The pressure is to be found at which KLaHf2O6 (P4/mmm) has a lattice parameter c of 8.2980 Å, within 0.0040 Å. Calculations are done with PW91 in SIESTA 5.4.2. Only the settings 0, 1.5, 3 and 6 GPa can be used for runs.

The search begins at 0 GPa, which gives 8.3223 Å.

So far the result is too high. It is known that pressure usually shortens the lattice parameters. The next setting was therefore 1.5 GPa, which gave 8.3007 Å.

The target is reached within the tolerance, and the search is stopped.